Among 12 crystals that contain germanium, one with a maximum zone-centre phonon frequency without LO shift of 372.15 cm⁻¹, within 20.00 cm⁻¹, is sought. The maximum zone-centre phonon frequency without LO shift is calculated for one candidate after another with PET-OMat-S in UPET 0.3.1.

The volume per atom of each candidate is known from earlier calculations and is listed below.

```
candidate	structure	volume per atom (Å³)
HfMn6Ge2Sn4	P6/mmm	16.140
CdGeP2	I-42d	23.114
Co5Pd3Si2Ge2	Pmm2	12.634
Nb3Co3SiGe2	P-62m	14.104
GeSn2S3	P-3m1	23.300
InGe	zinc blende	30.590
Re6SiGeC2	P4/mmm	13.567
CoIrSiGe	Pmm2	13.399
HfSi3Ge2C2	Amm2	16.709
SiGe2Pb	Cm	27.289
Si6GeC7	I-4m2	10.706
Ge3Sn	P2/m	27.027
```

Earlier results for crystals that contain germanium show that a larger volume per atom mostly goes with a lower maximum zone-centre phonon frequency without LO shift. This is used to guide the choice. Ge3Sn is calculated first and yields 263.22 cm⁻¹. Too low a value is obtained, so the search moves to a smaller volume per atom. For GeSn2S3, with 23.300 Å³, the result is 225.81 cm⁻¹. The value obtained for GeSn2S3 does not follow the expected tendency and moves away from the target. The volume per atom alone is thus not decisive, and the search proceeds. As the value is too low, HfMn6Ge2Sn4 is calculated next, its volume per atom being smaller at 16.140 Å³. The result is 296.66 cm⁻¹. This is too low, so a crystal with a smaller volume per atom is taken next: Nb3Co3SiGe2, with 14.104 Å³. It gives 369.31 cm⁻¹. This crystal is therefore the one sought, and the search is ended.